**A wanted defect formation energy and where to find it among carbon vacancies in crystals that contain nitrogen**

Using PBEsol in Quantum ESPRESSO, we calculate the defect formation energy of 12 carbon vacancies in crystals that contain nitrogen one at a time until we find one that reaches 1.82 eV within 0.05 eV.

From earlier calculations we already know the outward shift of the neighbours of each candidate, as listed in the following table.

```
candidate  crystal structure                                                                  defect  mean outward shift of neighbours (Å)
HfTi2CN2                  Cm  C vacancy, −1.5% biaxial strain in the (11-20) plane, cell of 23 atoms                                 0.061
Hf4CN3                  Cmmm                                             C vacancy, cell of 31 atoms                                 0.053
Ti3CN2                 P-3m1                                             C vacancy, cell of 47 atoms                                 0.072
Ti4CN3                 P-3m1                                             C vacancy, cell of 31 atoms                                 0.055
Ti2CN                   Amm2                               C vacancy (site 2 of 3), cell of 23 atoms                                 0.081
ZrNbCN                   R3m                                             C vacancy, cell of 27 atoms                                 0.112
Nb6CN2                 P-3m1                                             C vacancy, cell of 35 atoms                                 0.028
ZrTiCN                   R3m                                             C vacancy, cell of 27 atoms                                 0.106
Zr2HfCN2                P3m1                                             C vacancy, cell of 23 atoms                                 0.060
Zr2CN                   R-3m                                             C vacancy, cell of 27 atoms                                 0.093
ZrHf2CN2                Imm2                                             C vacancy, cell of 29 atoms                                 0.078
HfTiCN                   R3m                              C vacancy (next to 6 Ti), cell of 31 atoms                                 0.102
```

Within carbon vacancies in crystals that contain nitrogen, earlier results show that a lower defect formation energy is mostly found together with a larger outward shift of the neighbours, and we let this guide the choice.

The search opens with the C vacancy in ZrNbCN, whose calculated defect formation energy is 1.38 eV. As the last result is too low, we pick the C vacancy in Zr2CN, whose outward shift of the neighbours of 0.093 Å is smaller, and find 1.50 eV. Since the value is too low, the search turns to a smaller outward shift of the neighbours, choosing the C vacancy in ZrHf2CN2 (0.078 Å). It gives 1.83 eV. For the C vacancy in ZrHf2CN2 we obtain 1.83 eV, which meets the target of 1.82 eV, and we stop after three runs.